## Searching crystals of the NiAs type for a given maximum atomic spin moment

The question: which of 11 crystals of the NiAs type has a maximum atomic spin moment of 1.78 μB, within 0.10 μB? We calculate the maximum atomic spin moment with PBE in Quantum ESPRESSO, one candidate at a time. For reference, these are the densities of states near the Fermi level of the candidates from earlier calculations.

| candidate | DOS within 0.2 eV of the Fermi level (states/eV per atom) |
|---|---|
| MnSb | 0.60 |
| MnBi | 0.47 |
| MnAs | 0.66 |
| NiPd | 1.82 |
| MnPd | 0.65 |
| MnP | 0.80 |
| CoIr | 1.39 |
| FeGe | 0.53 |
| FeSi | 0.70 |
| FePd | 0.85 |
| VSe | 0.76 |

We can use a trend from earlier results. For crystals of the NiAs type, the maximum atomic spin moment is mostly smaller where the density of states near the Fermi level is higher.

First up is FePd, with a maximum atomic spin moment of 3.00 μB. Above the target, so we choose CoIr, whose density of states near the Fermi level of 1.39 states/eV per atom is higher, and obtain 1.77 μB. This is the crystal we were looking for, found after two runs.